To find a degree of spin polarisation near the Fermi level of 49.11 %, within 4.00 %, among 13 crystals that contain copper, I ran r2SCAN+rVV10 calculations in VASP for one candidate after another. These values refer to structures relaxed beforehand with r2SCAN. Below, the candidates are listed with their mean atomic mass, known in advance.

```
candidate	structure	mean atomic mass (u)
CdCuSiGeO6	R3	37
MgCdCu2O4	Pm	41
Ti2Cu5AgW2	P4mm	89
In2CuSnO6	P-6m2	51
BaCuO2	Pmma	58
CoCu3	Cu3Au type	62
Al2Ni2Cu3Pt3	Pm	95
Ti2Ta2Cu5Ag	P4mm	88
Zn2CdCuO4	P3m1	46
Al4CoCu2Pt	Cmmm	61
CuSnO3	R-3	46
Al2Ni2Cu3Ag3	Pm	69
Ti2Cu5AgMo2	P4mm	71
```

The choice of the next candidate is guided by earlier results for crystals that contain copper, in which a higher mean atomic mass mostly coincided with a lower degree of spin polarisation near the Fermi level.

The first candidate is Ti2Ta2Cu5Ag, with a calculated degree of spin polarisation near the Fermi level of 5.44 %.

Since the result is below the target, I chose a crystal with a lower mean atomic mass, namely Al2Ni2Cu3Ag3 (69 u), which gave 28.65 %.

Draw a straight line through the last two points. It reaches the target at a mean atomic mass of roughly 52 u. In2CuSnO6, at 51 u, is the closest match left. It gives 49.73 %.

With this result, the crystal sought has been found, after three runs.